Search over 13 crystals that contain nickel for a formation energy of -3.26 eV/atom within 0.09 eV/atom. Method: PBE+U in VASP, one candidate per run. Candidates with their known mean atomic mass:

| candidate | mean atomic mass (u) |
|---|---|
| Rb2Li3NiO4 (Ibam) | 31 |
| Rb3MgNi2F9 (P6_3/mmc) | 38 |
| GdNiO3 (Pnma) | 53 |
| Gd2AlNi7P3 (I-4m2) | 65 |
| KNa3Ni4F12 (Pm) | 29 |
| Na2VNi3O8 (Pc) | 29 |
| RbNa2Ni3F9 (P6_3/mmc) | 32 |
| Al2NiF9 (Cmcm) | 24 |
| ErNi6AgO8 (R-3) | 47 |
| NiCuAgO2 (Pnma) | 52 |
| TlNiO3 (Pnma) | 62 |
| Gd2Co2NiSi5 (C2/c) | 63 |
| NiMoO4 (C2/m) | 36 |

Guide: for crystals that contain nickel, earlier results show a higher formation energy mostly where the mean atomic mass is higher. Start with Rb3MgNi2F9: -2.94 eV/atom. Above the target, so a lower mean atomic mass is needed: RbNa2Ni3F9, at 32 u, gives -2.57 eV/atom. Against the rule of thumb, RbNa2Ni3F9 lands further from the target. Mean atomic mass alone does not decide, and the search goes on. To come down, the search turns to a lower mean atomic mass: Al2NiF9 (mean atomic mass 24 u) yields -3.21 eV/atom. This crystal is therefore the answer, found after three runs.